## Finding the biaxial strain in the (100) plane that gives W2Mo2SeS7 (Cm) the wanted volume per atom

We need the biaxial strain in the (100) plane that brings the volume per atom of W2Mo2SeS7 (Cm) to 18.681 Å³, within 0.040 Å³. Runs are made with PET-OMat-S+D3(BJ) in UPET. We can run at 0, +1, +2 and +3 % and at no other setting.

Start at 0 %. Result: 17.842 Å³. Current result: too low. From physics, stretching a crystal usually gives it more volume. So the search moves to +1 %. Result: 18.113 Å³.

A straight line through the last two runs reaches the target at about +3.1 %. The nearest available setting is +3 %. It gives 18.655 Å³. The result is close enough to 18.681 Å³. The search ends here, after three runs.